# A target electronic permittivity among crystals that contain oxygen

Which of 17 crystals that contain oxygen reaches an electronic permittivity of 4.7, within 0.1? To answer this, the electronic permittivity is computed with PBE in VASP for one candidate at a time.

Earlier calculations already provide the band gap for every candidate, and these values are collected in the following table.

```json
[
  {"candidate": "LaAgO2", "structure": "P6_3/mmc", "band gap (eV)": 2.88},
  {"candidate": "Ca2Ta2O7", "structure": "Fd-3m", "band gap (eV)": 2.31},
  {"candidate": "SiO2", "structure": "I4_1/amd", "band gap (eV)": 5.76},
  {"candidate": "SrCaTi2O6", "structure": "P4mm", "band gap (eV)": 1.79},
  {"candidate": "MgZnO2", "structure": "Pmc2_1", "band gap (eV)": 2.03},
  {"candidate": "Si3SnO8", "structure": "C2/m", "band gap (eV)": 3.05},
  {"candidate": "CaTiO3", "structure": "R3m", "band gap (eV)": 2.40},
  {"candidate": "Ba2H3NO6", "structure": "P-62m", "band gap (eV)": 2.83},
  {"candidate": "BaAl2B2O7", "structure": "R32", "band gap (eV)": 4.67},
  {"candidate": "ScTaO4", "structure": "I4_1/a", "band gap (eV)": 3.75},
  {"candidate": "ZrTiO4", "structure": "P2/c", "band gap (eV)": 2.75},
  {"candidate": "Mg4HfSiO8", "structure": "C2/m", "band gap (eV)": 3.30},
  {"candidate": "Sc2TiSiO7", "structure": "Cm", "band gap (eV)": 3.98},
  {"candidate": "K2SnH6O6", "structure": "R-3", "band gap (eV)": 3.65},
  {"candidate": "GaPO4", "structure": "I-4", "band gap (eV)": 4.64},
  {"candidate": "NaZr2BiO6", "structure": "P4mm", "band gap (eV)": 2.78},
  {"candidate": "K3NbO8", "structure": "I-42m", "band gap (eV)": 2.82}
]
```

For crystals that contain oxygen, a larger band gap has mostly been found together with a lower electronic permittivity in earlier results. The search uses this to decide which candidate to calculate next.

The first candidate is Ca2Ta2O7, whose electronic permittivity comes out as 4.9. With the last result too high, ZrTiO4 is chosen next for its larger band gap of 2.75 eV. Its calculation gives 5.4. Here the rule of thumb fails: ZrTiO4 moves the result away from the target, showing that the band gap alone does not determine it. The workflow continues with another candidate. Since the result lies above the target, a crystal with a larger band gap is taken next: Mg4HfSiO8, at 3.30 eV, which gives 3.4. The linear estimate from the last two results is a band gap of about 2.94 eV. Among those left, LaAgO2 lies closest (2.88 eV) and gives 4.7. This crystal satisfies the target within the tolerance, which ends the search after four runs.